How the strain along [001] under uniaxial stress can bring SrCaAl2O6 (P4/mmm) to a wanted volume per atom

To find out at which strain along [001] under uniaxial stress the volume per atom of SrCaAl2O6 (P4/mmm) equals 10.89 Å³ to within 0.01 Å³, a series of PBE calculations was run in VASP 6.6.1. Only the settings -1.5, -0.75, 0, +0.75 and +1.5 % were available for the runs.

I started with a run at 0 %, which gives 10.93 Å³.

It is known that stretching a crystal usually gives it more volume. As the current value was too high, this pointed towards -0.75 %, and that run returned 10.89 Å³. That is within the tolerance, so this run concluded the search.